At which biaxial strain in its plane does the mean nearest-neighbour distance of InSe (single layer) equal 2.673 Å, within 0.001 Å? The question is answered by PBE calculations in GPAW. The admissible settings for a run are limited to -0.5, 0, +0.5 and +1 %.

A first calculation at −0.5 % gives a value of 2.670 Å. At this stage the result was too low. It is known that stretching a crystal usually moves its atoms apart. Accordingly, the search moved to 0 %, where the calculated value was 2.675 Å. For 0 % the result was 2.675 Å, the closest obtained to the target of 2.673 Å. It nevertheless lies outside the tolerance, as does the result for the other neighbouring setting, and no setting between −0.5 % and 0 % is available. Linear interpolation between them gives about −0.20 %.